## On the pressure at which GaAlN2 (P4/mmm) attains a set volume per atom

For GaAlN2 (P4/mmm), the pressure is varied until the volume per atom equals 8.506 Å³ within 0.030 Å³. All runs use LDA in Quantum ESPRESSO. Calculations are possible at 0, 5, 10 and 20 GPa and at no other setting.

At 0 GPa, the first result is 8.670 Å³. The value so far is too high. Since pressure lowers the volume per atom, 10 GPa was run next. It gave 8.375 Å³.

A straight line through the two latest results meets the target at about 5.6 GPa. The setting 5 GPa is taken as nearest and gives 8.519 Å³. With this, the target of 8.506 Å³ is matched within the tolerance. The search ends here.